Finding a target density among crystals that contain sulfur

Among 12 crystals that contain sulfur, we seek one whose density is 5.018 g/cm³, to within 0.200 g/cm³. Runs in the chgnet package with CHGNet 0.3.0+D3(BJ) give the density candidate by candidate.

The mean atomic mass of every candidate is already known:

\begin{tabular}{lrr}
\hline
candidate & structure & mean atomic mass (u) \\
\hline
MoSeS & Pnma & 68.99 \\
WSeS & P6\_3mc & 98.29 \\
ZrHfS4 & C2/m & 66.33 \\
W2MoS6 & Cm & 72.89 \\
W2SeS3 & C2/m & 90.47 \\
W4Se5S3 & Cm & 102.20 \\
GaInS2 & P-3m1 & 62.17 \\
WMoSe3S & P3m1 & 91.46 \\
WMo3S8 & Pmm2 & 60.68 \\
HfSnS4 & P-3m1 & 70.91 \\
ZrS3 & P2\_1/m & 46.85 \\
HfTiS4 & P2/m & 59.10 \\
\hline
\end{tabular}

Earlier results for crystals that contain sulfur show a trend: the mean atomic masses and densities mostly rise together. This trend steers the choice of the next candidate.

The first candidate is HfSnS4, with a density of 5.385 g/cm³. Since the value is too high, we choose ZrHfS4, whose mean atomic mass is lower at 66.33 u. Its result is 4.934 g/cm³. This is the crystal sought. The search takes two runs in all.